# Matching a chosen density among crystals of space group Cm that contain lead: a worked exercise

There are 14 candidates, all of them crystals of space group Cm that contain lead. We want one with a density of 6.6 g/cm³, accurate to 0.1 g/cm³. The calculations use PBE, run in CP2K.

For all candidates, the mean atomic mass is known in advance. The values are as follows.

```
candidate	mean atomic mass (u)
SiSnPb	118
Hf2TiPb3O9	78
Si2SnPbAs2P2	74
Si3Ge2Sn3PbC3	69
SiGe3Pb2	110
Pb2SeS	131
Pb2TeSe	155
Si4GeSn2PbC4	56
Si2Ge2PbC	70
Si2Ge3Pb	80
Si3SnPbC3	56
Ge5Pb3	123
SiGe2PbS5	60
Zn2Pb3Se2S3	101
```

Earlier results give us a guide for crystals of space group Cm that contain lead. The mean atomic mass and the density mostly rise together in them. So a higher mean atomic mass points to a higher density. The first candidate is Si2Ge3Pb. Its density comes out as 5.3 g/cm³. The last result lies below the target. We pick SiGe3Pb2, since its mean atomic mass of 110 u is higher. Its result is 6.3 g/cm³. A straight line through the last two results puts the target at a mean atomic mass of about 119 u. Of the remaining crystals, SiSnPb comes nearest, with 118 u. It gives 5.9 g/cm³. The rule of thumb fails for SiSnPb. Its result lies further from the target. The mean atomic mass is only a rough guide, and we continue. We are below the target. We therefore move to a higher mean atomic mass. The candidate Pb2SeS has 131 u and gives 7.2 g/cm³. We draw a straight line through the last two results. It reaches the target near a mean atomic mass of 125 u. The closest candidate left is Ge5Pb3 (123 u), which gives 6.6 g/cm³. This is within the tolerance. So this crystal is the one we were looking for.